## Search over pressure for a target minimum direct gap in AlHO2 (Pmn2_1)

This search aimed to find the pressure that brings the minimum direct gap of AlHO2 (Pmn2_1) to 8.439 eV, within 0.040 eV. All runs used G0W0@PBE in VASP 6.6.1. The crystal structures had been relaxed with PBE before these calculations. Only the settings 0, 2.5, 5 and 10 GPa were available for the runs.

We started at 10 GPa, which gave 9.105 eV. After the first run at the end of the range gave too high a value, the only settings left were on one side of it. We ran 5 GPa next. The result was 8.746 eV. From a linear estimate through the last two runs, the target lay at about 0.7 GPa. We ran the nearest available setting, 0 GPa, and got 8.357 eV. The target was bracketed by 0 GPa and 5 GPa. We ran 2.5 GPa next, between the two, and obtained 8.558 eV. The search ended without a match. The target of 8.439 eV lay between the results for 0 GPa and 2.5 GPa, which are adjacent settings, yet both missed the tolerance. 0 GPa came closest at 8.357 eV. Linear interpolation put the target at about 1.0 GPa.

For reference, all runs are given below in the order in which they were performed.

```
pressure (GPa)  minimum direct gap (eV)
10                                9.105
5                                 8.746
0                                 8.357
2.5                               8.558
```